**Finding the biaxial strain in the (110) plane that gives SrWO4 (I4_1/a) a chosen band gap**

Our task is to find the biaxial strain in the (110) plane for which the band gap of SrWO4 (I4_1/a) comes to 4.65 eV, allowing a deviation of 0.01 eV. The calculations are done with r2SCAN in VASP 6.6.1. The available settings are -3.6, -2.4, -1.2 and 0 %. Any answer therefore has to be one of these values.

The first run, at -2.4 %, gives 4.74 eV. That is higher than we want. One run alone does not show which way the setting should change, so a second run follows at 0 %, giving 4.85 eV.

A straight line through the last two runs reaches the target at about -4.4 %. The nearest available setting is -3.6 %, which gives 4.65 eV. The value is within the tolerance, which completes the search after three runs.